For Ge5SnN8 (Pm), we look for the share of Ge replaced by Si that gives a volume per atom of 12.378 Å³, to within 0.080 Å³. Each run is a PBEsol calculation in VASP 6.6.1. Only the settings 0, 40, 60, 80 and 100 % are open to calculation, and no values in between can be tried.

We begin at 100 % and obtain 11.339 Å³. An extreme setting was used first, and it produced a value below what we want. The search can only go one way from there. The next run, with 80 %, gives 11.694 Å³. A straight line through the last two runs reaches the target at about 41 %. The nearest setting available is 40 %, which gives 12.351 Å³. This result lies within the tolerance, which completes the search.